The aim is a mean nearest-neighbour distance of 2.1260 Å (tolerance 0.0010 Å) for CrMo7N8 (Pmm2), to be reached by varying the biaxial strain in the (001) plane. Calculations use PBEsol in VASP. Calculations are available only at -1.2, 0, +1.2 and +2.4 %.

We start at 0 % and obtain 2.1147 Å.

+2.4 % is chosen next because the value is too low and stretching a crystal usually moves its atoms apart. This run gives 2.1257 Å.

No further adjustment is required, as this result meets the tolerance.